At what thickness of a film with (11-20) faces does the mean nearest-neighbour distance of InN (wurtzite) reach 2.1161 Å, within 0.0030 Å? Calculations with PBE in VASP 6.6.1 are used to answer this. The available settings are limited to 3.6, 5.4, 7.2 and 9 Å.

A first calculation at 9 Å gives 2.1404 Å. Settings on only one side remain after the first run, at an extreme setting, returned a value that is too high. Running 5.4 Å next gives 2.1155 Å. With this result inside the tolerance, the search is complete after two runs.